**The bulk modulus of elemental crystals and the selection of a candidate**

Among 10 elemental crystals, one was sought whose bulk modulus came to 164.6 GPa, to within 8.0 GPa. The candidates were calculated one by one with PBE, using the unnamed plane-wave code. Previous calculations supplied the volume per atom of all candidates, which are set out in the following table.

```
candidate      volume per atom (Å³)
Ge (diamond)                   23.9
Sn (Pm-3m)                     29.5
Pd (Fd-3m)                     16.2
Fe (bcc)                       11.4
Pd (hcp)                       15.4
Ir (fcc)                       14.5
Cu (fcc)                       11.9
Ag (fcc)                       17.8
Ge (P6_3/mmc)                  23.9
Rh (hcp)                       14.1
```

Previous results had indicated that, among elemental crystals, a larger volume per atom usually meant a lower bulk modulus, and candidates were chosen with this in view. The first crystal calculated was Rh. Its bulk modulus came out at 255.8 GPa. Too high a value led to Ag, whose volume per atom of 17.8 Å³ was larger. The calculation gave 91.5 GPa. By a linear estimate through the last two results, the target lay at a volume per atom of about 16.2 Å³. Of those not yet calculated, Pd (Fd-3m), at 16.2 Å³, came closest. It gave 149.1 GPa. A linear estimate from the last two results placed the target near a volume per atom of 15.8 Å³. The closest remaining candidate was Pd (hcp), with 15.4 Å³, which gave 166.6 GPa. This result met the target of 164.6 GPa within the tolerance, so the crystal sought had been identified after four runs.